## Finding the pressure that gives IrOsS4 (P2/m) a chosen density

My aim was to find the pressure for which the density of IrOsS4 (P2/m) comes to 7.780 g/cm³ with an accuracy of 0.009 g/cm³. I did this with rVV10 in the unnamed code. The settings available to me were 0, 0.5, 1 and 1.5 GPa, and no others.

I began with a run at 0 GPa, which gave 7.711 g/cm³.

The value so far was too low. Since pressure raises the density, I moved to 1 GPa, which gave 7.837 g/cm³.

A linear estimate from the last two runs put the target at about 0.55 GPa. I could not use that value exactly, so I ran 0.5 GPa instead and obtained 7.776 g/cm³.

Since this lies within the tolerance, I took it as the final result and stopped.